10 crystals of space group Fmmm. Looking for a mean nearest-neighbour distance of 2.1582 Å (within 0.0300 Å). One calculation per candidate, PET-MAD-S 1.6 in UPET. Table of candidates with their known mean atomic mass:

| candidate | mean atomic mass (u) |
|---|---|
| V2F | 40 |
| AgMo4 | 98 |
| Hf2Nb3 | 127 |
| Ga2TeSe | 87 |
| NbMo4 | 95 |
| LaTaN2O | 73 |
| Ti3W4 | 126 |
| CaSbI | 96 |
| TiMo4 | 86 |
| TaMo6 | 108 |

Earlier results on crystals of space group Fmmm: mean atomic mass and mean nearest-neighbour distance mostly rise together. A higher mean atomic mass usually means a larger mean nearest-neighbour distance. This guides which candidate to try.

Began with AgMo4, which gives 2.6932 Å. The value is too high. With a lower mean atomic mass of 73 u, LaTaN2O is next and gives 2.1440 Å. The crystal we looked for is found. The search ends.